The following runs, performed with rVV10 in the unnamed plane-wave code, seek the pressure that brings the lattice parameter c of Sn2AsBr (Amm2) to 11.945 Å, with a tolerance of 0.020 Å. Calculations are available only at the following settings: 0, 0.5, 1, 1.5 and 2 GPa.

The search begins at 0 GPa, where the result is 12.351 Å.
So far the result is too high. It is known that pressure usually shortens the lattice parameters. The search therefore moves to 0.5 GPa, which yields 12.223 Å.
The straight line defined by the last two runs meets the target at approximately 1.59 GPa. The next run is therefore made at 1.5 GPa, the nearest available setting, giving 12.018 Å.
Linear estimation from the two latest results suggests a setting of about 1.86 GPa. The nearest one available, 2 GPa, returns 11.933 Å.
The deviation from the target is within the tolerance, and the search stops here.

The table that follows gathers all of the runs described above, in their original order.

```
pressure (GPa),c (Å)
0,12.351
0.5,12.223
1.5,12.018
2,11.933
```